Exercise: at which share of Hf replaced by Ge does the volume per atom of Hf3N2O3 (Cmcm) reach 13.062 Å³, within 0.200 Å³? Calculations with r2SCAN+rVV10 in the unnamed code answer this. Only the settings 0, 33.3, 50, 83.3 and 100 % can be used for runs.

At 50 %, the first run gives 12.409 Å³.

Too low. A single run does not tell the direction, so we try 33.3 % as well and get 13.054 Å³.

Close enough to 13.062 Å³, within the tolerance. Done.